For NbWS4 (Cm), we search for the biaxial strain in the (100) plane that gives a mean nearest-neighbour distance of 2.410 Å, within 0.001 Å, using r2SCAN+D3(BJ) as implemented in VASP. We compute this quantity only at -1, 0, +1 and +2 %.

The search begins at +2 %, which yields 2.429 Å. So far the value is too high. The known trend that stretching a crystal usually moves its atoms apart points toward +1 %, and the run there produces 2.423 Å. A straight line through the last two runs reaches the target at about −1.2 %. The nearest available setting, −1 %, gives 2.410 Å. This run satisfies the tolerance and completes the search.